**Finding the strain along [1-100] under uniaxial stress that gives Zn2Cd3Se2S3 (R3m) a chosen density**

The question here is which strain along [1-100] under uniaxial stress sets the density of Zn2Cd3Se2S3 (R3m) to 5.071 g/cm³, within 0.006 g/cm³, and we answer it with Stillinger-Weber calculations in LAMMPS. Only the settings -4.5, -3, -1.5 and 0 % are open to calculation.

Our first run uses 0 % and returns 4.992 g/cm³.

The value so far is too low. Since stretching a crystal usually lowers its density, the next run moves to -3 %, which gives 5.072 g/cm³.

The value falls within the tolerance, and the search concludes here.